### The pressure at which AlB2N3 (C2/m) reaches a target density

The aim was to find the pressure that brings the density of AlB2N3 (C2/m) to 2.50 g/cm³, within 0.01 g/cm³. The calculations used r2SCAN+rVV10 in VASP 6.6.1. No setting other than 0, 0.5, 1, 1.5 and 2 GPa is accessible to the calculations.

We started at 0 GPa and obtained 2.44 g/cm³. So far the result is too low. It is known that pressure raises the density. The search therefore moves to 1 GPa. There the value is 2.50 g/cm³. This lies within the tolerance of the target value. No further runs are needed.